We ask at which share of Hf replaced by Zr the mean nearest-neighbour distance of Hf4CN3 (R-3m) reaches 2.2657 Å, within 0.0010 Å, and answer with PBEsol calculations in VASP. Runs are available at 0, 37.5, 62.5, 87.5 and 100 % and at no other setting.

At 100 %, the first calculation yields 2.2837 Å. With the first run at an end setting already too high, the search continues in the one direction left open. It tries 62.5 % and obtains 2.2627 Å.

The runs at 62.5 % and 100 % enclose the target. We choose 87.5 % in between and obtain 2.2698 Å. Settings 62.5 % and 87.5 % are neighbours, and their results enclose the target of 2.2657 Å. Neither result lies within the tolerance, so the search stops without a match. The nearest result belongs to 62.5 % (2.2627 Å), and a straight line between the two reaches 2.2657 Å at roughly 73 %.